# Finding a crystal with a given band gap among crystals that contain selenium

We want to find, among 9 crystals that contain selenium, one with a band gap of 1.846 eV, give or take 0.080 eV. Candidates are calculated one after another with HSE06@PBE in GPAW 26.7.0. The crystal structures were relaxed beforehand with r2SCAN.

Below, each candidate is listed with its known mean atomic mass.

| candidate | structure | mean atomic mass (u) |
|---|---|---|
| SiPb2Se4 | P2_1/c | 108.34 |
| Cd4Te2SeS | P3m1 | 101.98 |
| Ag2SeBr6 | Fm-3m | 86.02 |
| Tl3AsSeS2 | Cm | 118.74 |
| SrSe | rock salt | 83.30 |
| Rb2Li2SeS | P2_1/m | 49.31 |
| K2SeBr6 | Fm-3m | 70.73 |
| KHgSe | C2/m | 106.22 |
| Mg3CdSe2S2 | Pm | 50.92 |

In earlier work on crystals that contain selenium, the band gap has generally been smaller where the mean atomic mass is higher, so we pick candidates with that in mind. Starting with Rb2Li2SeS, the result is 3.474 eV. Too high, then, so we look for a higher mean atomic mass and pick Cd4Te2SeS (101.98 u). The result is 0.814 eV. The last two results, taken on a straight line, reach the target at a mean atomic mass of approximately 81.55 u. The candidate closest to this value is SrSe (83.30 u), for which the result is 3.164 eV. From a straight line through the last two results, the mean atomic mass we want is about 93.78 u. The nearest remaining candidate is Ag2SeBr6 (86.02 u), giving 1.889 eV. That matches the target of 1.846 eV, and the search stops after four runs.